# Crystals of space group Pm with a specified transverse speed of sound

Among 10 crystals of space group Pm, a crystal is sought whose transverse speed of sound is 1.22 km/s ± 0.10 km/s. Candidates are calculated one by one with PBE in the unnamed code. For each candidate, the mean nearest-neighbour distance is available from earlier calculations. The values are these:

```
candidate    mean nearest-neighbour distance (Å)
Si4GeSnN8                                 1.7723
AlGaIn2O6                                 1.9730
Be2Al3GaO8                                1.7223
Al2Ga2SbAs3                               2.5088
ZrAsPS6                                   2.1547
AlInBiAs                                  2.6347
AlGa2As2P                                 2.4266
Sb4Te4SeS                                 2.8276
Ge3SnTe2Se2                               2.7622
Be2AlGa3O8                                1.7385
```

Among crystals of space group Pm, a larger mean nearest-neighbour distance has in earlier results mostly gone with a lower transverse speed of sound. The choice of candidates follows this rule. The first run, on Al2Ga2SbAs3, yields 2.87 km/s. Too high. Next: Sb4Te4SeS, with a larger mean nearest-neighbour distance (2.8276 Å). Result: 1.25 km/s. With this result the crystal matches the target of 1.22 km/s within the tolerance, and the search stops.